### Finding the pressure that gives Al6CuPt (P4/mmm) a chosen mean nearest-neighbour distance

The question is which pressure brings the mean nearest-neighbour distance of Al6CuPt (P4/mmm) to 2.64 Å, within 0.01 Å. Calculations with PET-OMat-S in UPET answer it. Runs are possible only at 0, 3, 6 and 12 GPa.

Run one is at 0 GPa. It gives 2.70 Å. The value so far is too high. It is known that pressure usually brings the atoms closer together. This points to 3 GPa. The run there gave 2.68 Å. The last step helped but fell short. At 6 GPa, further along, the result is 2.67 Å. The linear estimate from the last two runs is about 15.0 GPa. The closest setting on offer is 12 GPa. The result is 2.64 Å. This matches the target within the tolerance. The search ends here.